**Finding the strain along [11-20] under uniaxial stress at which WSeS (P3m1) reaches a given minimum direct gap**

At which strain along [11-20] under uniaxial stress does WSeS (P3m1) have a minimum direct gap of 0.95 eV, within 0.01 eV? The calculations below, done with PBE+D3(BJ) in VASP, answer this. The setup allows runs at -1.5, -0.75, 0, +0.75 and +1.5 % and at no other settings.

Starting at 0 % gives 1.00 eV. Since the result is too high and a single run shows no direction, I ran +0.75 % next. It gives 0.95 eV. That is close enough to 0.95 eV, so no further runs are needed.